# Adjusting biaxial strain in the (010) plane to set the mean nearest-neighbour distance of Cd7HgS8 (Cm)

For Cd7HgS8 (Cm), the biaxial strain in the (010) plane giving a mean nearest-neighbour distance of 2.533 Å, within 0.001 Å, was sought. The runs used CHGNet 0.3.0+D3(BJ) in the chgnet package. Runs were available for -2, -1, 0, +1 and +2 %, and only for these.

The search began at 0 %, which gave 2.542 Å. -2 % was run next and gave 2.531 Å. It lay on the side indicated by physics, since stretching a crystal usually moves its atoms apart and the value so far had been too high. With the target between the values at -2 % and 0 %, the setting -1 % was chosen from between them. It gave 2.536 Å. The closest result was 2.531 Å, obtained with -2 %. No setting fell within the tolerance: the neighbouring settings -2 % and -1 % gave results on either side of 2.533 Å, and a straight line between them reached it at about -1.6 %.

The following table records every run in the order it was made.

\begin{tabular}{lr}
\hline
strain (\%) & mean nearest-neighbour distance (Å) \\
\hline
0 & 2.542 \\
-2 & 2.531 \\
-1 & 2.536 \\
\hline
\end{tabular}